Which of 9 crystals of the Cu3Au type that contain platinum has an elastic constant C11 of 332 GPa within 2 GPa? Candidates are calculated one after the other with PET-OMAD-S in UPET 0.3.1. Values of formation energy for each candidate, from earlier calculations, are listed below.

| candidate | formation energy (eV/atom) |
|---|---|
| Pd3Pt | -0.030 |
| CdPt3 | -0.173 |
| Pt3Sn | -0.399 |
| ZnPt3 | -0.323 |
| Cu3Pt | -0.132 |
| ZrPt3 | -1.055 |
| AgPt3 | 0.029 |
| ScPt3 | -1.054 |
| InPt3 | -0.369 |

Earlier results show that elastic constants C11 of crystals of the Cu3Au type that contain platinum mostly fall as their formation energies rise. The choice of candidates follows this.

For AgPt3, the first candidate, the calculated elastic constant C11 is 273 GPa. Below target. Next is ZrPt3, with a lower formation energy (-1.055 eV/atom). Result: 332 GPa. This crystal is the one sought, and the search ends.